Finding the share of Sb replaced by P that gives In4Sb3As (P-43m) its wanted lattice parameter a

The aim is to find the share of Sb replaced by P at which In4Sb3As (P-43m) attains a lattice parameter a of 6.124 Å, to within 0.020 Å. Calculations with PBE+D3(BJ) in CP2K provide the answer. Runs are available at 0, 33.3, 66.7 and 100 % and at no other settings.

The first run, at 33.3 %, gives 6.296 Å. The value lies above the target. One run alone does not reveal the direction, so we try 0 % next and obtain 6.461 Å. The two most recent runs define a straight line that meets the target at about 68 %. The run at 66.7 %, the nearest available setting, gives 6.132 Å. The value now falls within the tolerance, which ends the search after three runs.